## The maximum atomic orbital moment of crystals of two elements and the search for a given value

Which of 9 crystals of two elements has a maximum atomic orbital moment of 0.069 μB, within 0.002 μB? To find out, I calculated the maximum atomic orbital moment of the candidates one at a time with PBEsol+SOC in VASP. The structures were not relaxed in these calculations but had been relaxed with r2SCAN before. The table below lists the maximum atomic spin moment of each candidate, as known from earlier calculations.

| candidate | max. spin moment of an atom (μB) |
|---|---|
| HfCo (CsCl type) | 0.8 |
| VAu3 (P4/mmm) | 1.6 |
| MnFe7 (Fm-3m) | 3.0 |
| VAg3 (P4/mmm) | 1.8 |
| TiCu3 (Cu3Au type) | 0.6 |
| Ag4Mo (I4/m) | 2.0 |
| CoPt7 (Fm-3m) | 2.0 |
| Ni7W (Fm-3m) | 0.3 |
| Fe7Co (Fm-3m) | 2.6 |

Among crystals of two elements, a larger maximum atomic spin moment has mostly gone together with a larger maximum atomic orbital moment in earlier results, and this guided the search.

I began with HfCo, whose maximum atomic orbital moment came out as 0.056 μB. The result being too low, the next candidate was VAg3, which has a larger maximum atomic spin moment (1.8 μB). It gave 0.025 μB. The value for VAg3 departed from the target rather than approaching it. The maximum atomic spin moment therefore cannot be all that matters, but the search continued. To bring the value up, the next crystal needed a larger maximum atomic spin moment. I took MnFe7, with 3.0 μB, and the result was 0.067 μB. This is the crystal I was looking for, so the search ends here.